### Finding the biaxial strain in the (001) plane that gives Hf2Nb2CrN5 (I4/mmm) a chosen density

At which biaxial strain in the (001) plane does the density of Hf2Nb2CrN5 (I4/mmm) come to 10.4 g/cm³, within 0.1 g/cm³? This is answered with PET-OMat-S in UPET. The available runs are limited to -2.4, -1.2, 0, +1.2 and +2.4 %.

A first run is made at 0 %. The result is 10.1 g/cm³. The result so far is too low. Since stretching a crystal usually lowers its density, the next setting is -2.4 %. It gives 10.4 g/cm³. This lies close enough to the target of 10.4 g/cm³. The search stops after two runs.